This page records a search for the thickness of a film with (11-20) faces that gives Cs2O (R-3m) an ionisation energy of 2.23 eV, within 0.01 eV. All runs were made with TPSS in VASP. The crystal structures had been relaxed with r2SCAN before these calculations. Only the settings 6.2, 10.3, 14.4 and 18.6 Å can be used for the runs.

First, 14.4 Å is tried. This gives 2.06 eV.

The result is too low, and the direction cannot be told from a single run. At 10.3 Å, 2.10 eV is then found.

The last step went the right way but not far enough, so 6.2 Å is tried next. It gives 2.23 eV.

The target of 2.23 eV is reached within the tolerance. No further settings were tried.

The runs described in this section are listed below in chronological order.

| thickness (Å) | ionisation energy (eV) |
|---|---|
| 14.4 | 2.06 |
| 10.3 | 2.10 |
| 6.2 | 2.23 |